**Matching a target density of states near the Fermi level within crystals of space group I-4m2 that contain iridium**

Goal: among 9 crystals of space group I-4m2 that contain iridium, find one whose density of states near the Fermi level is 0.641 states/eV per atom, allowing 0.020 states/eV per atom either way. We run PBEsol in VASP for one candidate at a time. The mean atomic mass is already known for every candidate, as listed below.

```
candidate    mean atomic mass (u)
CoNi2Ir3Si3                  93.0
AlCoCuIr                     85.4
TiAl2Ir                      73.5
CaMnIrP2                     69.8
NbAl2Ir                      84.8
ZrVIrSi2                     78.1
KMnIrAs2                     87.2
Co2PtIr                     126.3
Cu2AgIr                     106.8
```

For crystals of space group I-4m2 that contain iridium, earlier results suggest that the mean atomic mass and the density of states near the Fermi level tend to rise together: a higher mean atomic mass mostly means a higher density of states near the Fermi level. That guides which candidate to try. The first candidate is CaMnIrP2, and its density of states near the Fermi level comes out as 0.456 states/eV per atom. That is too low, so we pick a crystal with a higher mean atomic mass next: TiAl2Ir, whose mean atomic mass is 73.5 u. It gives 0.462 states/eV per atom. The result is below the target, so we move to a higher mean atomic mass and try NbAl2Ir, at 84.8 u. It gives 0.647 states/eV per atom. With 0.647 states/eV per atom, NbAl2Ir is within range of 0.641 states/eV per atom. The search needed three runs.